# Screening crystals that contain tin by longitudinal speed of sound

Using VASP 6.6.1 with PBEsol, the longitudinal speed of sound is calculated for one candidate at a time, to find which of 8 crystals that contain tin has a value of 3.83 km/s, within 0.10 km/s.

The mean atomic mass of each candidate is already known and is listed in the table below.

<table>
<tr><th>candidate</th><th>mean atomic mass (u)</th></tr>
<tr><td>GeSn3O8 (Immm)</td><td>46.40</td></tr>
<tr><td>LuPd2Sn (Heusler)</td><td>126.63</td></tr>
<tr><td>LiAlSn (half-Heusler)</td><td>50.88</td></tr>
<tr><td>HfTiNi2Sn2 (P-4m2)</td><td>96.86</td></tr>
<tr><td>CaSnPbCl6 (P312)</td><td>64.30</td></tr>
<tr><td>ZrHf2SnO8 (P1)</td><td>57.91</td></tr>
<tr><td>Mg2SiSnAs4 (I-4)</td><td>61.89</td></tr>
<tr><td>MnNi6Sn (Fm-3m)</td><td>65.73</td></tr>
</table>

Among crystals that contain tin, the longitudinal speed of sound has mostly been found to decrease as the mean atomic mass becomes higher in earlier results, so this helped decide which candidate to try next. The first candidate is HfTiNi2Sn2, and its longitudinal speed of sound comes out as 5.16 km/s. The value is too high. The next choice is therefore LuPd2Sn, which has a higher mean atomic mass of 126.63 u, and its result is 3.89 km/s. This matches the target of 3.83 km/s within the tolerance, so the search among the crystals ends here.